I want to know at what strain along [0001] under uniaxial stress the uniaxial stress of In5Sb4As (R3m) comes to 2.05 GPa, within 0.20 GPa, and I determine this from PBEsol calculations run in VASP. Runs are available only at -3, -1.5, +1.5 and +3 %.

At +1.5 % the result is 1.05 GPa. The value so far is too low. Since more stretching needs more tensile stress, I moved to +3 %, which gave 2.10 GPa. The result is within tolerance of the target, so no further runs are needed. Total: two runs. For exactly 2.05 GPa, interpolation between the runs gives roughly +2.93 %.